Calculations with evGW0@r2SCAN in VASP 6.6.1 are used to find, among 9 crystals that contain silver, one with a band gap of 1.80 eV within 0.06 eV. Each calculation treats a single candidate. The structures used here are those obtained earlier by relaxation with r2SCAN. Known values of the mean atomic mass for the candidates are as follows.

```
candidate          mean atomic mass (u)
AgGaS2 (R-3m)                        60
Ag3PS4 (I-42m)                       60
GaAg2BiS4 (I-42m)                    78
MgAg2SnS4 (Ama2)                     61
AlGaAg2S4 (I-42m)                    55
ScGaAg2S4 (I-42m)                    57
Ag3AsSe4 (Pmn2_1)                    89
GaInAg2S4 (I-42m)                    66
Y2CuAgO4 (P-6m2)                     52
```

Earlier results for crystals that contain silver show that those with a higher mean atomic mass mostly have a smaller band gap. This guides the choice of the next candidate.

Starting with AlGaAg2S4, one obtains 2.49 eV.

Being above the target, the result points to a crystal with a higher mean atomic mass. For GaInAg2S4, with 66 u, the calculation gives 1.57 eV.

A straight line through the two latest results reaches the target at a mean atomic mass near 63 u. With 61 u, MgAg2SnS4 is the nearest remaining candidate and gives 1.44 eV.

Against the expected tendency, MgAg2SnS4 lies further from the target than the previous candidate. The mean atomic mass is thus not the only factor, and the search goes on. Since the value is too low, the search moves to a lower mean atomic mass and takes AgGaS2 (60 u), which yields 1.84 eV.

This crystal is therefore the one sought, and the search ends.